Question: which biaxial strain in the (001) plane gives Na2SO4 (Fddd) a density of 2.54 g/cm³, within 0.01 g/cm³? It is answered by runs with WC in SIESTA. Results can be obtained for 0, +1.5, +3 and +4.5 %, and for no other settings.

Starting at 0 %, the result is 2.64 g/cm³. Known from physics: stretching a crystal usually lowers its density. With the current value too high, the search moves to +1.5 % and obtains 2.58 g/cm³. By a linear estimate from the last two runs, the target lies near +2.5 %. The closest setting available, +3 %, gives 2.52 g/cm³. Neither +1.5 % nor +3 % gives a result within the tolerance, although the target of 2.54 g/cm³ lies between them and no setting exists in between. The nearer one is +3 %, which gives 2.52 g/cm³. Interpolating linearly, the target would be reached at about +2.5 %.